We look for the strain along [100] under uniaxial stress that brings the volume per atom of Si3Ge5 (Pmm2) to 21.86 Å³, within 0.02 Å³, calculating each setting with r2SCAN in VASP. We can only run the calculations at -1.5, -0.75, 0, +0.75 and +1.5 %.

At −0.75 %, the first result is 21.56 Å³.

The value so far is too low. Since stretching a crystal usually gives it more volume, we move to 0 %, which gives 21.65 Å³.

From the last two runs, a linear estimate points to +1.75 %. Rounding to the nearest available setting, we run at +1.5 % and obtain 21.87 Å³.

That is within the tolerance, and the search ends after three runs.